Search for a given maximum zone-centre phonon frequency without LO shift among crystals of three elements

Which of 17 crystals of three elements has a maximum zone-centre phonon frequency without LO shift of 312.66 cm⁻¹, within 30.00 cm⁻¹? Candidates are calculated one after another with optB88-vdW in SIESTA.

The mean atomic mass of each candidate is already known:

| candidate | mean atomic mass (u) |
|---|---|
| TiSiO4 (Cmmm) | 23.32 |
| MoTeSe (P-6m2) | 100.84 |
| In2SbP (P3m1) | 95.59 |
| BaIF (P4/nmm) | 94.41 |
| HfTiO4 (P-4m2) | 48.39 |
| CuSnO2 (P4mm) | 53.56 |
| TaCrS4 (P-6m2) | 60.20 |
| MoSeS (P3m1) | 68.99 |
| Cd2AsI (R3m) | 106.66 |
| LiTaO3 (Cmcm) | 47.18 |
| TaNbN2 (P-6m2) | 75.47 |
| NaSrSb (half-Heusler) | 77.46 |
| WMoSe4 (P-6m2) | 99.28 |
| KHgCl3 (cubic perovskite) | 69.21 |
| YGaN2 (R-3m) | 46.66 |
| NaSrP (half-Heusler) | 47.19 |
| ReTcO6 (P4/mmm) | 47.40 |

Within crystals of three elements, earlier results link a higher mean atomic mass to a lower maximum zone-centre phonon frequency without LO shift in most cases, which guides the choice of candidates. The search opens with LiTaO3, whose maximum zone-centre phonon frequency without LO shift comes out as 878.91 cm⁻¹. Since the result exceeds the target, MoTeSe follows, its mean atomic mass being higher at 100.84 u. The result is 318.61 cm⁻¹. With this result, the crystal sought has been found, and the search stops after two runs.